Which of 15 crystals of space group Pnma has a formation energy of −1.74 eV/atom, within 0.10 eV/atom? We calculate the formation energy with PBE+U in VASP 6.6.1, one candidate after another.

We start from the known mean atomic mass of the candidates, listed below.

```json
[
  {"candidate": "EuLu2Se4", "mean atomic mass (u)": 116.83},
  {"candidate": "GaCo2O3F", "mean atomic mass (u)": 36.37},
  {"candidate": "CoAu2O4", "mean atomic mass (u)": 73.84},
  {"candidate": "NaTiCoO4", "mean atomic mass (u)": 27.68},
  {"candidate": "EuCdPd", "mean atomic mass (u)": 123.60},
  {"candidate": "Mn2TlO4", "mean atomic mass (u)": 54.04},
  {"candidate": "EuZn3Cu2", "mean atomic mass (u)": 79.20},
  {"candidate": "BaYMnO4", "mean atomic mass (u)": 49.31},
  {"candidate": "HfMnO3", "mean atomic mass (u)": 56.29},
  {"candidate": "FeCuAgO2", "mean atomic mass (u)": 51.85},
  {"candidate": "Gd2ZnP3", "mean atomic mass (u)": 78.80},
  {"candidate": "EuSc2PtSi3", "mean atomic mass (u)": 74.46},
  {"candidate": "VSO4F", "mean atomic mass (u)": 23.71},
  {"candidate": "GdCu5Pt", "mean atomic mass (u)": 95.72},
  {"candidate": "GdAlO3", "mean atomic mass (u)": 46.45}
]
```

Among crystals of space group Pnma, a higher mean atomic mass mostly goes with a higher formation energy, according to earlier results. The search uses this to pick the next candidate.

For the first candidate, VSO4F, the calculation yields −2.31 eV/atom.

We continue with GaCo2O3F, whose mean atomic mass is higher at 36.37 u, because the last result is too low. This yields −1.77 eV/atom.

This crystal is the one the search looks for, so it ends here.